### Target mean nearest-neighbour distance of W3Si5Ge (Fmm2): search over strain along [001] under uniaxial stress

Which strain along [001] under uniaxial stress gives W3Si5Ge (Fmm2) a mean nearest-neighbour distance of 2.613 Å, within 0.003 Å? This is determined with PBE in GPAW. No settings other than -3, -2, -1 and 0 % are available for runs.

Starting at -1 % gives 2.598 Å. So far the result is too low, and because stretching a crystal usually moves its atoms apart, the search moves to 0 %: 2.613 Å. This meets the target within the tolerance. The search ends after two runs.